### Matching a specified longitudinal speed of sound among crystals that contain titanium

Using MACE and MACE-MPA-0, the longitudinal speed of sound is calculated for candidates from a set of 14 crystals that contain titanium, one at a time, until a value within 0.10 km/s of 4.63 km/s is found. Table: volume per atom of each candidate, taken from earlier calculations.

| candidate | structure | volume per atom (Å³) |
|---|---|---|
| Ti2InGe | P6_3/mmc | 19.2 |
| Ti4V4CN7 | Amm2 | 9.1 |
| HfTiMoN3 | Pm | 10.7 |
| HfTi5N6 | P-6m2 | 9.8 |
| HfTiV2N4 | P2/m | 9.6 |
| HfTiMo2N2 | Pm | 12.7 |
| ZrTiCrN3 | P3m1 | 10.0 |
| TiInO3 | R3c | 11.8 |
| TiCo3Rh3Mo | P-4m2 | 13.2 |
| TiAlIr4 | F-43m | 16.0 |
| TiPbSeO2 | P4/mmm | 16.7 |
| Zr2TiNbO8 | Pmmm | 12.4 |
| Hf2TiNbO8 | P-1 | 12.2 |
| TiNb2SiC4 | P3m1 | 13.0 |

Earlier results for crystals that contain titanium show that those with a larger volume per atom mostly have a lower longitudinal speed of sound. This guides the choice of candidates.

The search begins with HfTiMoN3, which gives 6.31 km/s. To lower the result, TiNb2SiC4 is chosen, whose volume per atom is larger (13.0 Å³). Its value is 6.59 km/s. For TiNb2SiC4, the deviation from the target increased, against the expected tendency. This shows that volume per atom is not the only factor. The search proceeds. Since the value exceeds the target, the search moves to a larger volume per atom. TiPbSeO2, at 16.7 Å³, gives 4.77 km/s. The value is too high. Ti2InGe, with its larger volume per atom of 19.2 Å³, is calculated next and yields 4.68 km/s. This crystal is the one sought, and the search ends.